Locating a crystal with a given effective electron mass among crystals of four elements

We have 13 crystals of four elements and want one with an effective electron mass of 0.47 mₑ, give or take 0.01 mₑ. The effective electron mass is obtained from r2SCAN+D3(BJ) calculations in VASP, for one candidate after another. The geometries used here come from an earlier relaxation with PBE+D3(BJ). From earlier calculations, the candidates have these values of band gap:

\begin{tabular}{lrr}
\hline
candidate & structure & band gap (eV) \\
\hline
BiSb3Te4Se2 & Pm & 0.31 \\
Na4SrSe2F2 & P4/mmm & 1.70 \\
InBiTeSe2 & R3m & 0.64 \\
Bi2Sb4Te3Se6 & C2/m & 0.51 \\
Bi2Sb2Te3S3 & Cm & 0.60 \\
In4TeSe2S & P3m1 & 0.62 \\
Ga4Tl4Se5S3 & P3m1 & 0.35 \\
SnPbSbP & R3m & 0.57 \\
Li2CuBr2Cl & P3m1 & 2.77 \\
In4TeSe2S & Cm & 0.64 \\
In4Te2SeS & Cm & 0.50 \\
MgCdH4O4 & C2/m & 3.00 \\
Al2Ga5InSe8 & P3m1 & 1.25 \\
\hline
\end{tabular}

The choice is guided by what earlier results show for crystals of four elements, namely that a larger band gap mostly comes with a larger effective electron mass. The first candidate is BiSb3Te4Se2, with an effective electron mass of 0.21 mₑ. Too low. The next candidate, Na4SrSe2F2, has a larger band gap (1.70 eV) and gives 0.47 mₑ. So this crystal is the answer, matching 0.47 mₑ closely enough.